**Picking one of the crystals of space group P-3m1 by its density**

We want to find, among 11 crystals of space group P-3m1, one whose density is 3.476 g/cm³ to within 0.300 g/cm³. Each candidate is calculated in turn with PBE in VASP. We already have the mean atomic mass for all candidates, and it is listed here.

```
candidate	mean atomic mass (u)
Na2Pd2O3	44
Ga2InP3	58
TiTl2Te3	140
TaHg	191
MgTl2O2	93
Al2N3	19
Ga3P2	54
Mg2CdS3	43
ZrIn2Te2	115
Ru3N2	66
TaAgS2	88
```

Since earlier results for crystals of space group P-3m1 show that those with a higher mean atomic mass mostly have a higher density, we let the mean atomic mass guide which candidate comes next.

The first candidate is Ga2InP3, and its density comes out as 5.197 g/cm³.

That is too high, so a crystal with a lower mean atomic mass is next: Mg2CdS3, whose mean atomic mass is 43 u. It gives 3.780 g/cm³.

The target lies below this value. The next crystal should have a lower mean atomic mass, and Al2N3, at 19 u, is chosen. Its result is 2.448 g/cm³.

The search is closed without a match. In the course of three runs, the computed results and the search rule together indicated that the crystal we want should have a mean atomic mass between 19 u and 43 u, yet none of the candidates still left to try has a mean atomic mass in that span. The closest we came was with Mg2CdS3, at 3.780 g/cm³.